**Pressure and the volume per atom of YScAl2O6 (P2_1/c)**

At which pressure does the volume per atom of YScAl2O6 (P2_1/c) come to 11.123 Å³, within 0.030 Å³? I used PBEsol calculations in VASP to find out. Only the settings 0, 2.5, 5 and 7.5 GPa are open to calculation here.

My first run was at 7.5 GPa, and the result is 10.789 Å³.

The current value is too low. From physics, pressure lowers the volume per atom. The next setting is therefore 2.5 GPa, and there the value is 11.119 Å³.

I accepted this value, since it lies within the tolerance, and made no further runs.